## The thickness of a film with (11-20) faces at which Al2SbP (P3m1) reaches a target surface energy

At which thickness of a film with (11-20) faces does Al2SbP (P3m1) have a surface energy of 0.635 J/m², within 0.006 J/m²? We answer this question with PBEsol calculations in VASP. Our runs are limited to the settings 6.1, 8.2, 10.2 and 12.3 Å.

At 12.3 Å, our first run yields 0.513 J/m². I start at one end of the range, and the result falls short. This leaves settings on one side only. With 10.2 Å, the value becomes 0.539 J/m². Since the last step brings us closer without reaching the target, we go on to 8.2 Å, which gives 0.543 J/m². The last step goes in the right direction but not far enough, so we move on to 6.1 Å. This gives 0.632 J/m². The search stops here, with four runs in total, because this value matches 0.635 J/m² closely enough.